We sought the strain along [0001] under uniaxial stress at which the volume per atom of In2SbP (R3m) reaches 30.22 Å³ to within 0.02 Å³, using r2SCAN calculations in VASP 6.6.1. Runs are available at -1.5, -0.75, 0, +0.75 and +1.5 % and at no other settings.

We began at 0 %, which yielded 30.32 Å³. The current result was too high, and given that stretching a crystal usually gives it more volume, the appropriate next setting was -0.75 %. This run returned 30.22 Å³. With this value inside the tolerance, the search was concluded.